This example searches among 15 crystals that contain magnesium. The goal is a formation energy of −0.81 eV/atom, within 0.07 eV/atom. Each run calculates one candidate with HSE06 in the unnamed code.

We already know the volume per atom of every candidate from earlier calculations. The values are as follows.

| candidate | structure | volume per atom (Å³) |
|---|---|---|
| Mg2SiGeSe6 | R3 | 21.694 |
| Ba2MgAs2 | Cmc2_1 | 32.656 |
| Mg2ZnCd2S5 | Imm2 | 23.184 |
| MgZn3Se4 | Cc | 23.968 |
| Mg6SeS5 | P-62m | 18.083 |
| MgMoO4 | I4_1/a | 10.983 |
| MgHg3Te4 | P-43m | 34.944 |
| MgGeS3 | R-3 | 18.880 |
| MgCd5Te6 | Pm | 35.086 |
| MgSiSe3 | R-3 | 21.078 |
| MgHgS2 | P3m1 | 24.317 |
| MgCd2Te3 | Pm | 34.816 |
| MgZnGe2As4 | I-4 | 23.763 |
| MgZrO3 | R-3 | 11.564 |
| MgCu2SiS4 | Pmn2_1 | 18.973 |

To choose, we look at earlier results for crystals that contain magnesium. There, a higher formation energy mostly goes with a larger volume per atom.

1. The search begins with Mg2SiGeSe6, which gives −0.62 eV/atom.
2. The result lies above the target. So we turn to MgCu2SiS4, which has a smaller volume per atom of 18.973 Å³. Its value is −0.86 eV/atom.

So this is the crystal we wanted. The search took two runs.